Target shear modulus: a search over crystals that contain antimony

Target: a shear modulus of 30.9 GPa, within 0.9 GPa. Candidates: 13 crystals that contain antimony. Each is calculated with PBEsol in VASP 6.6.1, one at a time.

For each candidate, the mean nearest-neighbour distance from earlier calculations is shown in the table.

```
candidate,mean nearest-neighbour distance (Å)
Ga2SbAs (R3m),2.5043
Si3Sb4 (P-43m),2.6240
NaSbN2 (I-42d),2.1133
MgSb2 (P2_1/m),2.9285
IrSbSe (P2_13),2.5582
Al3GaSb3As (Pm),2.5659
AlGaIn2Sb4 (Amm2),2.7097
SrCd2SbP (P3m1),2.8143
Ga2SbP (P3m1),2.4343
Al2In2Sb3As (Pm),2.6358
AlGa3SbAs3 (Pmm2),2.4763
YSbO4 (I4_1/amd),1.9541
Ga3SbAs2 (I-4m2),2.4991
```

For crystals that contain antimony, a larger mean nearest-neighbour distance mostly goes with a lower shear modulus. The choice of candidate follows this.

A first calculation on Si3Sb4 gives 23.8 GPa.

Too low. Next is Ga2SbAs, whose mean nearest-neighbour distance is smaller at 2.5043 Å. The result is 34.7 GPa.

From a straight line through the last two points, the target lies near a mean nearest-neighbour distance of 2.5460 Å. We take IrSbSe, at 2.5582 Å, and get 87.6 GPa.

The result for IrSbSe moved away from the target, against the rule of thumb. The mean nearest-neighbour distance is not all that counts. The search continues. To bring the value down, a crystal with a larger mean nearest-neighbour distance is chosen. This is Al3GaSb3As (2.5659 Å), which gives 30.6 GPa.

This crystal is the one that was looked for.